Here the question is which of 11 crystals that contain aluminium reaches a volume per atom of 13.0 Å³, within 0.5 Å³. The candidates are calculated with PBEsol in Quantum ESPRESSO, one at a time.

For each candidate we already know the mean atomic mass, as the following table shows.

| candidate | structure | mean atomic mass (u) |
|---|---|---|
| AlGa3Sb4 | R3m | 90 |
| AlIn5N6 | P3m1 | 57 |
| AlB3P4 | P-43m | 23 |
| Al4SbAs2P | Amm2 | 51 |
| AlBAs2 | P3m1 | 47 |
| Al5GaN6 | P31m | 24 |
| Ti4AlPbC2 | P-6m2 | 56 |
| Al4NiCuIr2 | Cmmm | 77 |
| InAlN2 | R3m | 42 |
| TiAlW2 | P4/mmm | 111 |
| Al4N3F3 | C2 | 21 |

Among crystals that contain aluminium, earlier results show a general pattern: where the mean atomic mass is higher, the volume per atom is mostly larger as well. This helps guide the search.

We begin with AlGa3Sb4. Its volume per atom comes out as 28.7 Å³. Too high. Al4N3F3, with a lower mean atomic mass of 21 u, comes next. It yields 9.7 Å³. That is too low, so the next candidate should have a higher mean atomic mass: InAlN2, at 42 u. It gives 12.9 Å³. This crystal therefore meets the target, and the search stops after three runs.